Using PET-MAD-S 1.6 in UPET 0.3.1, we search for the biaxial strain in the (100) plane at which the density of HfWO5 (Pmm2) equals 7.55 g/cm³, give or take 0.02 g/cm³. Since calculations could be done at -2, -1, 0, +1 and +2 % only, the question must be answered among these values.

At 0 %, the starting point, the result is 7.44 g/cm³. At present the result is too low. We know that stretching a crystal usually lowers its density, and this points towards -1 %. That setting gives 7.55 g/cm³. The result is therefore acceptable and no further runs are needed.